Target: a density of states near the Fermi level of 0.92 states/eV per atom (tolerance 0.02 states/eV per atom) for IrRuSiGe (P4mm), adjusted through the thickness of a film with (110) faces. Method: PBEsol, the unnamed code. Calculations are available only at 4.1, 6.2, 8.2 and 10.3 Å.

The search starts at 6.2 Å, with a result of 0.61 states/eV per atom.
Too low. With only one run, the direction is unknown, so 4.1 Å was tried next. The result is 0.91 states/eV per atom.
The deviation from the target of 0.92 states/eV per atom is within the tolerance, and the search ends after two runs.